This entry searches for the share of Se replaced by S at which the lattice parameter c of Na2MgSe2 (P-4m2) is 6.6996 Å, allowing 0.0100 Å. MACE-MPA-0 calculations in MACE 0.3.16 supply the values. Runs are possible only at the following settings: 0, 25, 50, 75 and 100 %.

The first run, at 75 %, gives 6.5570 Å. The result lies below the target, and the direction is not yet known. A run at 50 % gives 6.6134 Å. Still short of the target in the same direction. The run at 25 % gives 6.7055 Å. The result is within the tolerance, so no further runs are needed. The search took three runs in total. By interpolation, the value would be exactly 6.6996 Å near 26.6 %.